### Search over share of Zn replaced by Cd for a set longitudinal speed of sound in MgZn4O5 (Cm)

This entry looks for the share of Zn replaced by Cd at which MgZn4O5 (Cm) has a longitudinal speed of sound of 5.41 km/s, within 0.08 km/s. The runs use SevenNet-0 in SevenNet. Runs are available only at 0, 25, 50, 75 and 100 %.

At 25 %, the first result is 5.63 km/s. The value is above the target. A second run at 0 % is needed to find the direction. It gives 6.02 km/s. A straight line through the last two runs reaches the target at about 39 %. The nearest available setting is 50 %. It gives 5.25 km/s. 25 % and 50 % are neighbouring settings. The target of 5.41 km/s lies between their results. Neither result is within the tolerance. The closer one is 50 %, with 5.25 km/s. A straight line between the two results reaches 5.41 km/s at about 39 %.